## Worked example: the biaxial strain in the (10-10) plane at which ZrCdO3 (R3c) reaches a given effective hole mass

Worked exercise: using PBEsol in VASP 6.6.1, determine the biaxial strain in the (10-10) plane for which the effective hole mass of ZrCdO3 (R3c) equals 2.237 mₑ to within 0.002 mₑ. Runs are available at -0.5, 0, +0.5 and +1 % only, so the answer must be sought among these settings.

The first run, at 0 %, gives 2.267 mₑ.

Since the result is too high and its trend is not yet known, a second calculation is carried out at -0.5 %, giving 2.336 mₑ.

The direction was wrong, so +0.5 %, on the opposite side, comes next, giving 2.242 mₑ.

The last step went the right way but not far enough, so we go further, to +1 %. This gives 2.236 mₑ.

We are within the tolerance, so the search is complete.

Interpolated between the runs, the setting for exactly 2.237 mₑ comes out at about +0.917 %.

The runs described above are listed in the table below, in the order in which they were carried out.

```
strain (%)	hole mass (mₑ)
0	2.267
-0.5	2.336
0.5	2.242
1	2.236
```